We look for the strain along [0001] under uniaxial stress that brings the minimum direct gap of BeHgS2 (R3m) to 0.861 eV within 0.020 eV, calculating with PBE in GPAW. The geometries come from a prior relaxation with PBEsol, a method other than the one used for the properties. We can perform runs at 0, +1.2, +2.4 and +3.6 %, but at no other settings.

The first run, at 0 %, gives 0.969 eV. The value obtained at the extreme setting used first is too high. This leaves only the settings on one side to be examined, beginning with +2.4 %, for which the calculation gives 0.732 eV.

A linear estimate from the last two points puts the target near +1.1 %, so the run is made at +1.2 %, the closest setting available, and gives 0.857 eV. That is within the tolerance, and no further run is needed.